# Finding the strain along [100] under uniaxial stress at which TiSi (Pnma) reaches a chosen volume per atom

The aim here is to find the strain along [100] under uniaxial stress at which the volume per atom of TiSi (Pnma) reaches 14.88 Å³, within 0.01 Å³. This is done with calculations using PBE in GPAW. Calculations can only be carried out at the following settings: -1, 0, +1 and +2 %.

A first run is made at 0 %, and it gives 14.95 Å³. At this stage the value is too high. Since stretching a crystal usually gives it more volume, the search moved to -1 %, and the calculation there gave 14.88 Å³. Since this lies within the tolerance, no further runs are needed.